### Finding the strain along [11-20] under uniaxial stress that gives La2O3 (P-3m1) a wanted mean nearest-neighbour distance

Question: at what strain along [11-20] under uniaxial stress is the mean nearest-neighbour distance of La2O3 (P-3m1) equal to 2.4246 Å, within 0.0010 Å? Method: MACE-MPA-0 calculations with MACE. The choice is limited to 0, +1, +2 and +3 %, the only settings at which runs can be made.

The search begins at +1 %, which gives 2.4325 Å. Too high. To learn which way to move, we run a second time at +3 % and get 2.4195 Å. A straight line through the last two runs reaches the target at about +2.2 %. The nearest available setting is +2 %, which gives 2.4249 Å. This meets the target within the tolerance, and the search ends.